The aim is a volume per atom of 15.839 Å³ (tolerance 0.100 Å³) for EuAl9Co2 (P6/mmm), to be reached by varying the pressure. Calculations use PBE in VASP. Only the settings 0, 5, 10 and 15 GPa are admissible for the calculations.

The search begins at 0 GPa, with a result of 17.368 Å³. The value obtained so far is too high. It is known that pressure lowers the volume per atom, so the search moves to 5 GPa and obtains 16.481 Å³. The last two results, joined by a straight line, meet the target at roughly 8.6 GPa. At 10 GPa, the nearest setting, the calculation yields 15.785 Å³. This value falls inside the tolerance, which concludes the search.